The in-plane stress of FeCoNi (I4mm) depends on the biaxial strain in the (100) plane, and the task is to find the setting at which it equals 3.3 GPa within 0.6 GPa. All calculations use PBE in SIESTA. Only the settings -2, -1, +1 and +2 % are available for the runs.

As a starting point, a run at -1 % yields -3.3 GPa. More stretching needs more tensile stress, as is known from physics. With the current value too low, this fixes the side on which the next setting lies, and +2 % was therefore run. Its result was 6.7 GPa. By a linear estimate from the two most recent runs, the target lies at about +1.0 %. The calculation at the nearest available setting, +1 %, gives 3.2 GPa. This result lies close enough to the target, so no further runs are needed.